I looked for the share of In replaced by Sc at which InN (rock salt) has a lattice parameter a of 4.504 Å, allowing 0.007 Å either way, and used MS2 in VASP for every run. Runs can be done at 0, 25, 50, 75 and 100 % and at no other setting.

I started at 75 %, which gave 4.548 Å. The result lies above the target, but one run says nothing about the direction, so I added a run at 25 %. That gave 4.620 Å.

This took the value further from the target. I went the other way, to 100 %, and got 4.507 Å. Since this lies within the tolerance, no further runs were needed. The search took three runs in total.

I collect all the runs from this section in the following table, in the order in which they were made.

| share replaced (%) | a (Å) |
|---|---|
| 75 | 4.548 |
| 25 | 4.620 |
| 100 | 4.507 |